The question addressed here is which strain along [001] under uniaxial stress gives Nb2O5 (C2/m) a band gap of 2.23 eV, with a tolerance of 0.02 eV. The answer is obtained from PBEsol calculations in VASP. Runs can be carried out at -1.2, 0, +1.2 and +2.4 % only.

A first calculation is carried out at -1.2 %. It gives 2.00 eV.
At the extreme setting used first, the computed value is too low. The remaining settings lie on a single side, and 0 % is taken next. It gives 2.12 eV.
On a linear estimate from the last two runs, the target lies near +1.1 %. The closest setting available is +1.2 %, and the result there is 2.23 eV.
This result is within the tolerance, and the search ends after three runs.